**Matching a chosen maximum zone-centre phonon frequency without LO shift within a set of crystals of four elements**

We calculate the maximum zone-centre phonon frequency without LO shift of 11 crystals of four elements with PBEsol in GPAW, one candidate at a time, until one comes within 10.00 cm⁻¹ of 180.64 cm⁻¹. The table below lists the mean nearest-neighbour distance of each candidate, taken from earlier calculations.

```
candidate,structure,mean nearest-neighbour distance (Å)
AlBiAsP,P3m1,2.5103
CdSiCS,P3m1,2.0822
ScAlIn2N4,P2/m,2.1843
AuAsPI,Pmm2,2.5565
Al3Ga3SbAs5,P3m1,2.4741
MgZnCd2S4,P3m1,2.4264
TaWSi2Ge2,Cmmm,2.6687
MgZnCdSe3,P3m1,2.5119
Cd3HgSe2S2,P3m1,2.5649
CsTlSnF6,P3m1,2.1850
NaScCdHg,P4mm,3.0225
```

Previous results for crystals of four elements show maximum zone-centre phonon frequency without LO shift mostly decreasing as mean nearest-neighbour distance increases, so the candidates are chosen with that in mind. Our first calculation is for CsTlSnF6, with a result of 540.65 cm⁻¹. That is too high, so we move to a crystal with a larger mean nearest-neighbour distance: TaWSi2Ge2, at 2.6687 Å. It gives 373.04 cm⁻¹. Above target. Going to a larger mean nearest-neighbour distance, we calculate NaScCdHg (3.0225 Å) and get 175.83 cm⁻¹. This crystal meets the target within the tolerance. The search took three runs in total.